The question was at which biaxial strain in the (100) plane the strain normal to the plane of GaCuSeS (Cc) would come to −0.666 %, with a tolerance of 0.200 %. Calculations with PBE in GPAW were used to answer it. Runs were limited to -2.4, -1.2, +1.2 and +2.4 %, and the answer was sought among these settings only.

The first run, at −2.4 %, gave 1.674 %. The result was too high, and it is known that a crystal that is stretched in a plane usually gets thinner across it. The search therefore moved to −1.2 %, which gave 0.810 %.

Drawing a straight line through the last two results gave about +0.9 % for the target. The run at +1.2 %, the nearest possible setting, gave −0.763 %. With this result inside the tolerance, the search was complete after three runs.